Search among crystals of space group Fm-3m for a given volume per atom

One candidate at a time, the volume per atom of 13 crystals of space group Fm-3m is calculated with SevenNet-l3i5 in SevenNet until one lies within 0.200 Å³ of 12.152 Å³.

The table below lists the mean atomic mass, already known, for each candidate.

| candidate | mean atomic mass (u) |
|---|---|
| Sr2ZnReO6 | 52.3 |
| Sr2ScReO6 | 50.2 |
| TaFeGe2O6 | 47.8 |
| Ba2TaGaO6 | 62.1 |
| NaRePb2O6 | 72.0 |
| Ba2NaLiH6 | 31.1 |
| Rb3SbBr6 | 85.8 |
| Ba2TaInO6 | 66.6 |
| YF3 | 36.5 |
| HfTiF6 | 42.5 |
| TiSnPb2O6 | 67.7 |
| Ba2TaAlO6 | 57.9 |
| Li2TaNbO6 | 38.4 |

Guiding the choice is a trend seen in earlier results for crystals of space group Fm-3m, where a higher mean atomic mass mostly goes with a larger volume per atom.

1. The search opens with NaRePb2O6, which gives 14.063 Å³.
2. The value lies above the target, so the search turns to a lower mean atomic mass and takes TiSnPb2O6, at 67.7 u. This gives 13.309 Å³.
3. The last two results, joined by a straight line, point to a mean atomic mass near 61.1 u. Next is Ba2TaGaO6, whose mean atomic mass of 62.1 u is closest, and it gives 13.560 Å³.
4. Against the rule of thumb, Ba2TaGaO6 takes the result further from the target. The mean atomic mass alone does not decide, and the search goes on. With the result too high, Ba2TaAlO6 is chosen for its lower mean atomic mass of 57.9 u. It yields 13.074 Å³.
5. A straight line through the last two results puts the target at a mean atomic mass of about 49.9 u. Of those left, Sr2ScReO6 comes nearest (50.2 u), and it gives 13.288 Å³.
6. Contrary to expectation, the value for Sr2ScReO6 is further from the target, showing that the mean atomic mass is not the only factor. The search continues from here. Since the result is above the target, the next candidate has a lower mean atomic mass. The choice is TaFeGe2O6 (47.8 u), which gives 12.204 Å³.

That value lies close enough to 12.152 Å³, and this crystal ends the search after six runs.